The search covers 11 crystals of three elements, with the goal of a band gap of 1.38 eV within 0.20 eV. One candidate at a time is calculated with PBEsol, run in the unnamed code. Each candidate's mean atomic mass, which is already available, is given in the table below.

| candidate | mean atomic mass (u) |
|---|---|
| Hf2Al4C5 (R-3m) | 47.7 |
| CsBH4 (F-43m) | 24.6 |
| Mg5Cd3O8 (R-3m) | 36.7 |
| RbVN2 (I-42d) | 41.1 |
| Zr3SiO8 (Cmm2) | 35.8 |
| Rb2Pt3S4 (Fmmm) | 98.3 |
| ZnSnAs2 (chalcopyrite) | 83.5 |
| Sr3Ti2O7 (I4/mmm) | 39.2 |
| MnCu7O4 (R-3m) | 47.0 |
| GeSb4Te4 (Cm) | 118.9 |
| BaSnO3 (cubic perovskite) | 60.8 |

Earlier results for crystals of three elements show that those with a higher mean atomic mass mostly have a smaller band gap. This trend guides the choice of the next candidate. The first candidate is CsBH4, and its band gap comes out as 5.46 eV. The result lies above the target, so the next choice is Rb2Pt3S4, with a higher mean atomic mass of 98.3 u. This gives 1.36 eV. The result falls within the tolerance, so this crystal is the one sought, found after two runs.